For MgCdGe2P4 (I-4), the biaxial strain in the (001) plane is varied until the minimum direct gap is within 0.020 eV of 1.103 eV. The runs use PBEsol in Quantum ESPRESSO. No runs can be made at settings other than -2.4, -1.2, 0, +1.2 and +2.4 %.

The initial run is at 0 %. It gives 1.327 eV. Since the result is too high and the direction of change is unknown from one point, a run at -1.2 % is added. It yields 1.425 eV.

From a straight line through the two latest points, the target lies at about +2.7 %. At +2.4 %, the nearest setting, the result is 1.114 eV. This is within the tolerance, and the search ends here.